### Nb2CN (R-3m): mean nearest-neighbour distance against biaxial strain in the (0001) plane

The workflow varies the biaxial strain in the (0001) plane for Nb2CN (R-3m). It stops when the calculated mean nearest-neighbour distance is within 0.0010 Å of 2.2170 Å. All runs use SevenNet-l3i5 in SevenNet. Runs are possible only at the following settings: 0, +1.2, +2.4 and +3.6 %.

The search starts at 0 %. The result is 2.2095 Å. The value so far is too low. Since stretching a crystal usually moves its atoms apart, the next setting is taken from the side this points to. That setting is +2.4 %. It gives 2.2259 Å.

Fitting a straight line to the last two runs gives an estimate of +1.1 %. The run is made at +1.2 %, the nearest available setting. The result is 2.2169 Å. This value lies within the tolerance. The search is complete after three runs.